## The elastic constant C13 of Mg3Sb2 (P-3m1) as a function of pressure: work so far

At which pressure does Mg3Sb2 (P-3m1) reach an elastic constant C13 of 27 GPa, within 1 GPa? We settle this with PBEsol calculations done in VASP. The available settings are 0, 1, 2 and 3 GPa, and any answer must come from this list.

Our first calculation was done at 2 GPa. It gives 31 GPa. This is too high. A single run says nothing about which way the value moves, so we tried 0 GPa as well and got 24 GPa.

Taking a straight line through the last two runs, we expect the target near 0.9 GPa. The run at 1 GPa, the nearest setting available, gives 27 GPa. That meets the target of 27 GPa within the tolerance, which ends the search after three runs.

All runs mentioned above appear in the table below, in the same order in which they were made.

```
pressure (GPa)  C13 (GPa)
2                      31
0                      24
1                      27
```